**Screening crystals of space group C2/m for a specified formation energy**

The aim is to identify, among 11 crystals of space group C2/m, a crystal whose formation energy is -0.4959 eV/atom to within 0.0900 eV/atom. Candidates are calculated one after another with SevenNet-l3i5 using SevenNet.

Each candidate's mean nearest-neighbour distance has already been calculated. The values are given in the table below.

```
candidate   mean nearest-neighbour distance (Å)
In4PClO4                                   2.27
Ni2PdPt                                    2.62
Hf5S2N5                                    2.24
Sc2Al2InN5                                 2.10
K2CuF4                                     2.20
CoRhIr2                                    2.65
KNaCo4Se4                                  2.53
Ti3NbO8                                    1.99
Zr6P5C                                     2.48
W2Mo                                       2.74
Cu7AgO4                                    1.88
```

The choice of candidate is guided by earlier results for crystals of space group C2/m: where the mean nearest-neighbour distance is larger, the formation energy is mostly higher as well. The first candidate is Hf5S2N5, with a formation energy of -1.6106 eV/atom. Too low, so the search moves to a larger mean nearest-neighbour distance. KNaCo4Se4, with 2.53 Å, gives -0.4720 eV/atom. The result is close enough to -0.4959 eV/atom, so this is the crystal that was looked for. The search took two runs.